I looked for the biaxial strain in the (010) plane that brings the density of SiSn3O8 (Pmmm) to 6.37 g/cm³, within 0.02 g/cm³, using PET-OMat-S in UPET. Only -2, -1, 0, +1 and +2 % are available as settings for the runs, so intermediate values can't be checked directly.

At 0 %, the first calculation comes out at 6.16 g/cm³.

As the value is too low and stretching a crystal usually lowers its density, the search shifts to -1 %. That run gave 6.26 g/cm³.

From the last two runs, a linear estimate gives about -2.1 %. The next run is at -2 %, the closest setting available, and it gives 6.36 g/cm³.

This one is inside the tolerance, which ends the search.